The strain along [100] under uniaxial stress at which the density of LaPd2Ge2 (I4/mmm) reaches 8.590 g/cm³, within 0.005 g/cm³, is determined from PBEsol calculations performed with GPAW. Only the settings 0, +1, +2 and +3 % were accessible to the calculations.

The first run, at 0 %, gives 8.693 g/cm³. The current value was too high. Given that stretching a crystal usually lowers its density, a run at +2 % was carried out, and 8.623 g/cm³ was found.

From a straight line through the two most recent results, the target is expected at about +2.9 %. At +3 %, the nearest available setting, 8.587 g/cm³ is obtained. The target of 8.590 g/cm³ is thus met within the tolerance, and no further runs were required.